Which biaxial strain in the (0001) plane gives Ti3Pd3Si2Ge (P-62m) the density of states near the Fermi level we want?

Using PBEsol in SIESTA, I look for the biaxial strain in the (0001) plane at which the density of states near the Fermi level of Ti3Pd3Si2Ge (P-62m) equals 0.537 states/eV per atom, within 0.005 states/eV per atom. I can only run the calculations at -3.6, -2.4, -1.2 and 0 %, so the answer must be picked from these settings.

My first run, at -3.6 %, gives 0.622 states/eV per atom. Too high on the first run, at a setting that cannot be pushed further: so the remaining candidates all lie on one side. The next run uses -1.2 % and gives 0.537 states/eV per atom. This is within the tolerance of the target, so I stop here after two runs.